## Status of the search among crystals of the NiAs type for a wanted Fermi velocity

The question is which of 11 crystals of the NiAs type has a Fermi velocity of 7.58 ×10⁵ m/s, within 0.20 ×10⁵ m/s. I answer it by calculating the candidates one after another with AM05 in Quantum ESPRESSO 7.5. Before these calculations, the structures had been relaxed with PBE. The candidates are listed below with their known values of mean atomic mass.

<table>
<tr><th>candidate</th><th>mean atomic mass (u)</th></tr>
<tr><td>FeSb</td><td>88.8</td></tr>
<tr><td>MoN</td><td>55.0</td></tr>
<tr><td>MnTe</td><td>91.3</td></tr>
<tr><td>NiSb</td><td>90.2</td></tr>
<tr><td>PtSb</td><td>158.4</td></tr>
<tr><td>NbN</td><td>53.5</td></tr>
<tr><td>CrTe</td><td>89.8</td></tr>
<tr><td>WN</td><td>98.9</td></tr>
<tr><td>CdTe</td><td>120.0</td></tr>
<tr><td>ZnTe</td><td>96.5</td></tr>
<tr><td>PdSb</td><td>114.1</td></tr>
</table>

For crystals of the NiAs type, the Fermi velocity is mostly higher where the mean atomic mass is higher, according to earlier results. This guided my choice.

First I calculated MnTe, and the Fermi velocity is 2.97 ×10⁵ m/s. The value is below the target. I therefore chose CdTe, with its higher mean atomic mass of 120.0 u, and got 4.59 ×10⁵ m/s. The value is too low. So the next pick is PtSb, whose mean atomic mass is higher, at 158.4 u. It gives 7.49 ×10⁵ m/s. This crystal is the one that matches the target of 7.58 ×10⁵ m/s, so the search is complete.